Question: what strain along [111] under uniaxial stress gives Y2Ge2O7 (Fd-3m) a density of 5.892 g/cm³, within 0.005 g/cm³? The runs below use PET-MAD-S 1.6 as implemented in UPET. Runs are available at -1.2, 0, +1.2 and +2.4 % and at no other settings.

The first run, at +2.4 %, gives 5.856 g/cm³. Result so far: too low. It is known that stretching a crystal usually lowers its density, which points to +1.2 %. That run gives 5.891 g/cm³. That is within the tolerance, so the search ends here.